### The minimum direct gap of crystals of space group Pnma: looking for a match

Using r2SCAN in the unnamed code, we calculate the minimum direct gap of 11 crystals of space group Pnma, one at a time, until we find one at 4.0 eV within 0.1 eV.

For each candidate, the volume per atom is already known from earlier calculations. The values are collected in the following table.

| candidate | volume per atom (Å³) |
|---|---|
| TiSO5 | 13.74 |
| HfO2 | 9.91 |
| GaHO2 | 8.20 |
| LaTa3O9 | 12.20 |
| SrSnS3 | 22.98 |
| LiTaO3 | 10.14 |
| ScAlO3 | 10.53 |
| Ba2SiO4 | 15.98 |
| SnSO5 | 15.08 |
| BaZrTe3 | 34.34 |
| SrCaSi | 30.28 |

For crystals of space group Pnma, earlier results point to an opposite trend: a larger volume per atom mostly means a smaller minimum direct gap. That trend guides our choice.

1. The first candidate is SrCaSi, and its minimum direct gap comes out at 0.7 eV.
2. The result is below the target. We therefore move to a smaller volume per atom and try LaTa3O9 (12.20 Å³), which gives 3.3 eV.
3. That is too low, so next we take a crystal with a smaller volume per atom: HfO2, whose volume per atom is 9.91 Å³. It gives 4.0 eV.

So this crystal is the one we were searching for, and we can stop here.